This section searches for the biaxial strain in the (001) plane that gives Li2O (antifluorite) a minimum optical phonon frequency of 457 cm⁻¹, with a tolerance of 2 cm⁻¹. All runs use rigid-ion Morse, as implemented in LAMMPS. Calculations are available only at 0, +1.2, +2.4 and +3.6 %.

We start at 0 %, which gives 487 cm⁻¹.

Settings on only one side remain after the first run, at an extreme setting, returned a value that is too high. Running +2.4 % next gives 456 cm⁻¹. The target value 457 cm⁻¹ is reached within the tolerance, which ends the search.